We search 15 crystals that contain niobium for a maximum zone-centre phonon frequency without LO shift of 652 cm⁻¹, allowing a tolerance of 20 cm⁻¹. Each candidate is treated individually with UPET at the PET-OMat-S level.

For each candidate, the volume per atom has been determined in earlier calculations. These values are collected below.

\begin{tabular}{lrr}
\hline
candidate & structure & volume per atom (Å³) \\
\hline
Ti3Nb3SiGe2 & P-62m & 16.4 \\
ZrNb3Si4 & Pm & 16.1 \\
TaNbV2N4 & Pmm2 & 9.9 \\
ZrNb3C2N2 & P3m1 & 11.4 \\
Ti4NbN5 & R-3m & 9.9 \\
Nb3Al4C6 & R-3m & 11.5 \\
TiNbW2Si4 & Pmm2 & 15.3 \\
NbAl12 & Im-3 & 17.4 \\
Nb2AgRu3 & R-3m & 16.1 \\
TaNbMo2P4 & Imm2 & 15.2 \\
TaNbMoC2 & R3m & 12.5 \\
NbW4 & Fmmm & 16.5 \\
ScNbFe4 & P-6m2 & 13.6 \\
Nb3VWC5 & R3m & 10.8 \\
TiNbAl2Pt4 & P4/mmm & 15.5 \\
\hline
\end{tabular}

As earlier results for crystals that contain niobium show, candidates whose volume per atom is larger usually have a maximum zone-centre phonon frequency without LO shift that is lower. The search is steered by this trend.

For the first candidate, TaNbV2N4, the calculation yields 707 cm⁻¹. The value lies above the target. The next candidate, Nb3VWC5, has a larger volume per atom of 10.8 Å³ and gives 647 cm⁻¹. This identifies the crystal sought, and no further candidates need to be examined.